At what biaxial strain in the (0001) plane does the minimum direct gap of AlGa5As6 (P3m1) come to 0.32 eV (within 0.02 eV)? To find out, we ran PBEsol calculations in GPAW. Runs can only be done at the following settings: -2.4, -1.2, 0 and +1.2 %.

Starting at −1.2 %, we get 0.62 eV.

The value is too high, but one run does not show the direction. We try −2.4 % next and get 0.66 eV.

Since that went the wrong way, the next run is at 0 %, on the opposite side. It gives 0.53 eV.

Going further in the same direction, the run at +1.2 % gives 0.32 eV.

The target of 0.32 eV is met within the tolerance, and the search ends here.